The question is which of 10 crystals that contain aluminium reaches an isotopically pure lattice thermal conductivity at 300 K of 17.15 W/(m K), with a tolerance of 0.90 W/(m K). Candidates are calculated individually with PBEsol in the unnamed code. For each candidate, the transverse speed of sound from earlier calculations is given below.

| candidate | structure | transverse speed of sound (km/s) |
|---|---|---|
| Al2PN | Pmn2_1 | 4.27 |
| Al2Ga2SbAs3 | Amm2 | 2.81 |
| AlIn4As2P3 | R3m | 2.57 |
| Al4GaP5 | I-4 | 4.16 |
| Al3GaInSb5 | R3m | 2.39 |
| Sc3AlInN5 | R3m | 4.97 |
| AlGaInAs3 | Imm2 | 2.67 |
| AlN | rock salt | 7.45 |
| AlGaInP3 | Imm2 | 3.30 |
| Al3In2As2P3 | R3m | 3.05 |

Among crystals that contain aluminium, a higher transverse speed of sound has mostly gone with a higher isotopically pure lattice thermal conductivity at 300 K in earlier results. The choice of candidates follows this trend.

Starting with Al3GaInSb5, the result is 13.12 W/(m K). Below target. Next is AlGaInAs3, chosen for its higher transverse speed of sound (2.67 km/s), with the result 17.02 W/(m K). The result matches the target of 17.15 W/(m K) within the tolerance, so this crystal is the one sought.